For GaAlAs2 (P-4m2), the share of As replaced by P is varied until the volume per atom reaches 23.7 Å³ within 0.1 Å³. Each run is a PW91 calculation in GPAW 26.7.0. At present, the runs are limited to 0, 25, 50, 75 and 100 %.

Starting at 100 % gives a value of 21.0 Å³. A first run at the edge of the range gave a value that was too low. Because settings remain on one side only, 50 % is tried next. It gives 22.3 Å³. Moving the same way, only further, the next run is at 0 % and gives 23.7 Å³. That result is close enough to 23.7 Å³, and the search stops after three runs.

All runs from the description above are collected here in the order of execution.

```
share replaced (%)  volume per atom (Å³)
100                                 21.0
50                                  22.3
0                                   23.7
```